## Matching a target mean nearest-neighbour distance in Cu3AuSn4 (P2/m) by varying the biaxial strain in the (001) plane

The question here is at which biaxial strain in the (001) plane the mean nearest-neighbour distance of Cu3AuSn4 (P2/m) reaches 2.6783 Å, within 0.0020 Å. We answer it with SevenNet-0 calculations in SevenNet. The available settings for this search are -0.8, 0, +0.8 and +1.6 %, so the answer has to be taken from these alone.

The initial setting is 0 %, and it gives 2.6613 Å. With the value too low, the choice of the next setting follows from the fact that stretching a crystal usually moves its atoms apart. Accordingly, +1.6 % is tried next, and it yields 2.6847 Å.

A straight line through the last two runs reaches the target at about +1.16 %. The nearest available setting is +0.8 %, which gives 2.6732 Å. No setting among those available is within the tolerance. The results for the neighbouring settings +0.8 % and +1.6 % enclose the target of 2.6783 Å, and the nearer one is +0.8 % with 2.6732 Å. If the result varies linearly between them, the target corresponds to about +1.15 %.